# The density of SrCaTiO4 (I4mm) as a function of biaxial strain in the (001) plane

For SrCaTiO4 (I4mm), the density depends on the biaxial strain in the (001) plane. We look for the setting that gives 4.370 g/cm³, within 0.008 g/cm³, using PBE in VASP 6.6.1. The choice is restricted. Runs are possible at -3, -2, -1 and 0 %, and not at values in between.

The search begins at 0 %, and this run gives 4.260 g/cm³.

Here the result is too low. Since stretching a crystal usually lowers its density, we can tell where to look rather than guess. The next run uses -2 %, and it yields 4.372 g/cm³.

We are now within the tolerance, and the search is complete.